Question: which of 12 crystals that contain gallium has a mean nearest-neighbour distance of 2.652 Å, within 0.030 Å? The mean nearest-neighbour distance is calculated for one candidate at a time, with PET-MAD-S 1.6 in UPET. Known mean atomic masses of the candidates:

```
candidate,mean atomic mass (u)
GaSbP2 (P-4m2),63.4
Ga4PN3 (P-43m),44.0
Al2GaN3 (Pm),27.6
Ga3Bi2As (Imm2),117.0
Y2GaIn2As (Amm2),92.0
Na6AlGaF12 (R-3m),23.1
Al3Ga2InP2N4 (Cm),37.8
Ga4Te2Se3S (Cm),80.3
Zn2Ga2CdGeO8 (Cm),41.7
Be3GaBi2P (P-6m2),78.0
GaAlSb2 (R3m),85.1
Al5GaP6 (P31m),32.5
```

Guide for the choice: in earlier results for crystals that contain gallium, mean atomic mass and mean nearest-neighbour distance mostly rise together.

The first calculation, for Ga4Te2Se3S, gives 2.416 Å. The result is below target. Next comes Y2GaIn2As, whose mean atomic mass is higher at 92.0 u, and it gives 2.927 Å. By a straight-line estimate the target lies at a mean atomic mass of about 85.7 u. Next is GaAlSb2 (85.1 u), the closest left: 2.666 Å. It meets the target of 2.652 Å. This is the crystal sought.